Aim: find among 11 crystals that contain iridium one whose density of states near the Fermi level is 1.378 states/eV per atom, within 0.030 states/eV per atom. Candidates are run one by one with PBE in CP2K 2026.2. The mean nearest-neighbour distance of each candidate is known from earlier calculations:

\begin{tabular}{lr}
\hline
candidate & mean nearest-neighbour distance (Å) \\
\hline
GaIr2Sb (P-6m2) & 2.644 \\
Al4CuIr (Cmmm) & 2.546 \\
NiIr2Si6 (P-3m1) & 2.417 \\
NiPd2IrSi4 (Pm) & 2.386 \\
PdIr3SiGe3 (Pm) & 2.462 \\
TiIrO4 (Cmmm) & 1.988 \\
NiIrSiGe (Pmn2\_1) & 2.403 \\
PtIrSi2 (Pmm2) & 2.432 \\
MnIr (P4/mmm) & 2.623 \\
Ti4Pd3Ir (P4/mmm) & 2.723 \\
CoIrSi2 (P4/mmm) & 2.460 \\
\hline
\end{tabular}

As a guide: in earlier results for crystals that contain iridium, a larger mean nearest-neighbour distance usually came with a higher density of states near the Fermi level.

1. The calculation for GaIr2Sb, the first candidate, gives 0.421 states/eV per atom.
2. Too low. Moving to a larger mean nearest-neighbour distance, we try Ti4Pd3Ir (2.723 Å), which gives 1.361 states/eV per atom.

This is the crystal we were looking for, so the search stops here.